### Finding the biaxial strain in its plane that gives GeTe (single layer) a chosen mean nearest-neighbour distance

This search looks for the biaxial strain in its plane that gives GeTe (single layer) a mean nearest-neighbour distance of 2.7086 Å, to within 0.0007 Å. Each run is a PBEsol calculation in Quantum ESPRESSO. Runs can be made at -3, -1.5, 0, +1.5 and +3 % only.

A first calculation at 0 % yields 2.6984 Å. This falls short of the target. A second run is needed to find the direction. At +1.5 %, the value is 2.6961 Å. The direction was wrong. A run at -3 % follows on the other side. The result is 2.7086 Å. This is close enough to the target. The search took three runs in all.